## Finding the strain along [100] under uniaxial stress that gives ReWMo2S8 (Pmm2) a chosen density

The task: find the strain along [100] under uniaxial stress at which the density of ReWMo2S8 (Pmm2) comes to 6.247 g/cm³, within 0.005 g/cm³. The runs use r2SCAN+D3(BJ) in VASP. Only a limited set of settings is available. It consists of 0, +1, +2 and +3 %.

First try: +1 %. This gives 6.310 g/cm³. Here the result is too high. It is known that stretching a crystal usually lowers its density. Following this, we try +2 %. It yields 6.277 g/cm³. The linear estimate from the last two runs is +2.9 %. Nearest to that is +3 %, which gives 6.245 g/cm³. Close enough. The target of 6.247 g/cm³ is reached, and the search ends after three runs.